To determine the share of Be replaced by Mg at which Be5CdTe6 (P31m) attains an electronic permittivity of 5.96, within 0.09, a series of PBEsol calculations was carried out in the unnamed plane-wave code. Only the settings 0, 20, 60, 80 and 100 % can be examined, as the runs are restricted to these values.

Starting at 80 %, the calculation gives 6.37. The result lies above the target. To find out which way to go, a further run at 60 % was performed, which gives 6.77. The value moved away from the target, and the search therefore turns to 100 %, on the opposite side, yielding 5.97. At 100 %, with 5.97, the target of 5.96 is met after three runs in total.

A summary of every run described above, listed in chronological order, is provided in the table below.

```
share replaced (%)  electronic relative permittivity
80                                              6.37
60                                              6.77
100                                             5.97
```